PBE calculations in VASP are used to identify, among 8 crystals of space group Fm-3m that contain fluorine, a crystal whose maximum zone-centre phonon frequency without LO shift equals 659.88 cm⁻¹ within 10.00 cm⁻¹. One candidate is calculated at a time. Values of the mean nearest-neighbour distance from earlier calculations are given below for all candidates.

```
candidate,mean nearest-neighbour distance (Å)
Cs2SiF6,2.064
Cs2NaLaF6,2.534
Cs2GeF6,2.160
LiInTl2F6,2.306
Cs2RbYF6,2.494
BiF3,2.504
Rb2SiF6,2.023
Cs2RbBiF6,2.574
```

Earlier results for crystals of space group Fm-3m that contain fluorine show that a larger mean nearest-neighbour distance mostly goes with a lower maximum zone-centre phonon frequency without LO shift, and this trend is used to guide the choice of candidates. The first candidate, Cs2RbYF6, yields a maximum zone-centre phonon frequency without LO shift of 465.41 cm⁻¹. Since this result is too low, a crystal with a smaller mean nearest-neighbour distance is selected next: Cs2GeF6, with 2.160 Å, which gives 550.11 cm⁻¹. The result lies below the target, and the next candidate is therefore Rb2SiF6, whose mean nearest-neighbour distance is smaller at 2.023 Å. A value of 690.73 cm⁻¹ is obtained. From a straight line through the two most recent results, a mean nearest-neighbour distance of about 2.053 Å is expected to meet the target. Cs2SiF6 (2.064 Å) comes closest among those left and gives 683.47 cm⁻¹. The wanted crystal could not be located among the candidates examined. It is inferred from the results and the governing rule that its mean nearest-neighbour distance lies between 2.064 Å and 2.160 Å, a range in which no untried candidate is found. Across the four runs performed, the closest value, 683.47 cm⁻¹, was computed for Cs2SiF6.